To find the pressure for which the lattice parameter a of FeCo (CsCl type) equals 2.754 Å within 0.003 Å, we run a series of PBEsol calculations in GPAW 26.7.0. Runs can be carried out at 0, 5, 10 and 15 GPa but not in between or beyond these settings.

The search begins at 0 GPa, with a result of 2.810 Å. It is well established that pressure usually shortens the lattice parameters. With the current value too high, the sensible next choice is 5 GPa, and it yields 2.791 Å. A linear estimate from the last two results puts the target near 14.7 GPa. We therefore run at 15 GPa, the closest available setting, and obtain 2.756 Å. That is within the tolerance, so the search stops here.